## Tuning the band gap of AlGaIn2O6 (P-6m2) by biaxial strain in the (11-20) plane

Runs with PBEsol in VASP determine at which biaxial strain in the (11-20) plane the band gap of AlGaIn2O6 (P-6m2) comes to 1.861 eV, within 0.020 eV. The available settings are limited to -2, -1, 0, +1 and +2 %.

First run at 0 %: 1.786 eV. Too low. With one run the direction is unknown, so a second run is made at +1 %: 1.696 eV. A straight line through the last two runs reaches the target at about -0.8 %. The nearest available setting, -1 %, gives 1.849 eV. The result is within the tolerance, and the search stops.